**Searching crystals of space group Pmc2_1 for a crystal with a chosen density**

Which of 8 crystals of space group Pmc2_1 has a density of 9.21 g/cm³, within 0.20 g/cm³? To find out, the density is calculated with optB88-vdW in VASP, one candidate at a time. What is known beforehand is the mean atomic mass of each crystal, listed in the table below.

```
candidate,mean atomic mass (u)
ZnBeTe2,82
TiPtGe2,97
ZnBeS2,35
PdIrGe2,111
NiPtGe2,100
PdPtGe2,112
PdRuGe2,88
CoNiGe2,66
```

Past results for crystals of space group Pmc2_1 suggest that a higher mean atomic mass mostly comes with a higher density. The search leans on that tendency when picking candidates. To start with, NiPtGe2 is calculated and gives 10.76 g/cm³. Being too high, the result points towards a lower mean atomic mass, so PdRuGe2 is tried next. Its mean atomic mass is 88 u, and it yields 9.19 g/cm³. That falls inside the tolerance, so this is the crystal the search set out to find.